We looked for the thickness of a film with (0001) faces at which the mean nearest-neighbour distance of K3P (P6_3/mmc) comes to 3.2086 Å, allowing a tolerance of 0.0010 Å. Each run used LDA in Quantum ESPRESSO 7.5. Bear in mind that we can only look at 4.9, 9.7, 14.6 and 19.4 Å, since those are the settings for which runs can be done here.

Starting from 14.6 Å, the first result is 3.2109 Å.

The value is above the target. With only one point the direction is not yet known, so we tried 9.7 Å next and got 3.2203 Å.

That step took the value the wrong way. A run on the other side, at 19.4 Å, yields 3.2085 Å.

That meets the target within the tolerance, which ends the search after three runs.